## Which of the crystals of space group P-6m2 that contain oxygen has the density we need

The question for this entry: which of 12 crystals of space group P-6m2 that contain oxygen has a density of 5.059 g/cm³, within 0.100 g/cm³? We calculate the density with PBEsol in SIESTA, one candidate at a time.

The candidates and their known mean atomic mass are listed in the table below.

| candidate | mean atomic mass (u) |
|---|---|
| Ga2CuAgO4 | 46.86 |
| Sc2AlGaO6 | 28.26 |
| Ga2InCuO4 | 47.73 |
| Y2GaInO6 | 45.83 |
| In2CO | 64.41 |
| Sc2InCuO4 | 41.53 |
| Al2GaInO6 | 33.45 |
| Li2AgSbO4 | 38.44 |
| HfSiO4 | 45.10 |
| Ga2CO | 41.86 |
| Li2VAgO4 | 29.59 |
| Al2CO | 20.49 |

For crystals of space group P-6m2 that contain oxygen, earlier results show a density that is mostly higher where the mean atomic mass is higher. We let this guide which candidate to try.

The first candidate is In2CO. Its density comes out as 6.829 g/cm³. To bring the value down we choose a lower mean atomic mass: Ga2CuAgO4 has 46.86 u and gives 6.734 g/cm³. That is too high, so next we take a crystal with a lower mean atomic mass: Li2VAgO4, whose mean atomic mass is 29.59 u. It gives 4.109 g/cm³. Drawing a straight line through the last two points, we expect the target near a mean atomic mass of 35.84 u. So we take Al2GaInO6 (33.45 u) and get 5.009 g/cm³. That is close enough to 5.059 g/cm³, and this crystal is the one we were after.